### Adjusting strain along [111] under uniaxial stress to bring SrTiO3 (cubic perovskite) to a target transverse strain

For SrTiO3 (cubic perovskite) I look for the strain along [111] under uniaxial stress that brings the transverse strain to 0.35 %, give or take 0.03 %, using rigid-ion Morse in LAMMPS. The settings available to me are -1.6, -0.8, +0.8 and +1.6 %, and no others.

First run at +1.6 %: −0.31 %. A crystal that is stretched in one direction usually shrinks across it. With the current value too low, that points me to +0.8 %, and the run there gives −0.16 %. Taking the last two points as a straight line puts the target at roughly −1.92 %, so I go to −1.6 %, the nearest setting. It gives 0.34 %. This is close enough to 0.35 %, and the search ends.